Worked exercise: using PET-OMAD-S in UPET, determine the biaxial strain in the (010) plane for which the in-plane stress of Ti3N2O3 (Cm) equals 1.2 GPa to within 0.3 GPa. Only the settings -1, -0.5, +0.5 and +1 % can be computed. Intermediate values are not available.

At −1 % the calculation gives −3.2 GPa.

It is known that more stretching needs more tensile stress. With the present result too low, that points us towards −0.5 %, and the calculation there gives −1.6 GPa.

A linear estimate from the last two runs puts the target at roughly +0.37 %. The nearest setting we can use is +0.5 %, and there the result is 1.4 GPa.

That result is close enough to the target of 1.2 GPa, and the search ends after three runs.